Question: at which pressure does the lattice parameter a of B4AsP2N (Amm2) reach 3.064 Å, within 0.003 Å? Answered with PBEsol calculations in Quantum ESPRESSO 7.5. Runs are limited to 0, 4, 8 and 12 GPa.

First run at 0 GPa: 3.110 Å.

The value so far is too high. Since pressure usually shortens the lattice parameters, the next setting is 8 GPa, which gives 3.062 Å. That is near enough to 3.064 Å, so the search ends after two runs.